# A target volume per atom for Zn2CdSe2S (Cm) and the strain along [100] under uniaxial stress that yields it

The task is to find the strain along [100] under uniaxial stress at which Zn2CdSe2S (Cm) has a volume per atom of 23.34 Å³. A deviation of 0.01 Å³ is allowed. Each run uses PBEsol in SIESTA. The runs are limited to -1, -0.5, 0, +0.5 and +1 %.

We begin with 0 %. This gives 23.42 Å³. So far the result is too high. Since stretching a crystal usually gives it more volume, we move to -1 %. The result is 23.34 Å³. The value lies within the tolerance. We stop after two runs.